The task is to find, among 10 crystals of space group Cm, a crystal whose mean nearest-neighbour distance is 2.1567 Å within 0.0200 Å. Calculations with LDA in CP2K treat one candidate after another. Below, the mean atomic mass is listed for each candidate. These values are already known.

| candidate | mean atomic mass (u) |
|---|---|
| AlGa2InBi3As | 123 |
| AlGa4As3P2 | 59 |
| ZnGaCuSe3 | 73 |
| ZnHgSe2 | 106 |
| AlGaIn2As3P | 73 |
| HgCdSe2 | 118 |
| GeAs2Te2S2 | 77 |
| Al4As3P | 45 |
| Mg2ZnCd2O5 | 42 |
| Si2SeS3 | 39 |

Previous work on crystals of space group Cm shows that their mean atomic masses and mean nearest-neighbour distances mostly increase together, which guides the selection. Starting with ZnHgSe2, we obtain a mean nearest-neighbour distance of 2.4769 Å. The result is above the target. We turn to AlGa4As3P2, whose mean atomic mass is lower at 59 u, and obtain 2.3719 Å. This is too high, so a crystal with a lower mean atomic mass is next: Si2SeS3, with 39 u. It gives 2.1493 Å. That settles the search: this crystal is the one wanted.